Which of the crystals of space group P4/mmm had the Debye temperature we wanted

Among 13 crystals of space group P4/mmm, we looked for a crystal whose Debye temperature came to 461.7 K, to within 8.0 K, running SevenNet-0 in SevenNet for one candidate at a time.

Here is the mean nearest-neighbour distance for each candidate, as known from earlier calculations.

```
candidate  mean nearest-neighbour distance (Å)
BaCaSn2O6                               2.2212
ZrHfCO                                  2.3051
Al2PdRu                                 2.6031
CrInCN                                  2.2528
Sr2SbF                                  2.8110
NaInO                                   2.3305
Fe5Ni2Pt3                               2.5861
TiAl                                    2.8289
Cd2Co6CN                                2.0446
NbAlRu2                                 2.6702
Al2RhIr                                 2.6048
KNaTa2O6                                2.1623
Sr2HfNbO6                               2.2211
```

For crystals of space group P4/mmm, earlier results suggested that when the mean nearest-neighbour distance was larger, the Debye temperature was mostly lower. That steered the choice. Our first calculation was for KNaTa2O6 and gave a Debye temperature of 564.2 K. Since the result was above the target, we moved to a larger mean nearest-neighbour distance and took NaInO (2.3305 Å), which gave 293.4 K. Joining the last two results with a straight line, we put the target at a mean nearest-neighbour distance of roughly 2.2260 Å. We took BaCaSn2O6, the closest one left at 2.2212 Å, and got 476.9 K. The value was too high. Next came CrInCN, a crystal with a larger mean nearest-neighbour distance (2.2528 Å), and it gave 455.6 K. This was the crystal we wanted, so we stopped there.